Target transverse strain for MgZnCl4 (P-4m2) through adjustment of the strain along [110] under uniaxial stress

For MgZnCl4 (P-4m2), we search for the strain along [110] under uniaxial stress that brings the transverse strain to −0.44 % within 0.10 %. Each run is a PET-MAD-S 1.6+D3(BJ) calculation in UPET 0.3.1. For this question the available settings are -2, -1, +1 and +2 %. Intermediate values cannot be run.

The search begins at −1 %, with a result of 0.50 %. The result so far is too high, and a crystal that is stretched in one direction usually shrinks across it. On that basis the search continues with +2 %, which returns −0.90 %. Drawing a straight line through the last two results, we expect the target at about +1.0 %. The nearest setting we can use is +1 %, and it gives −0.47 %. This meets the target of −0.44 % within the tolerance, so no further runs are needed.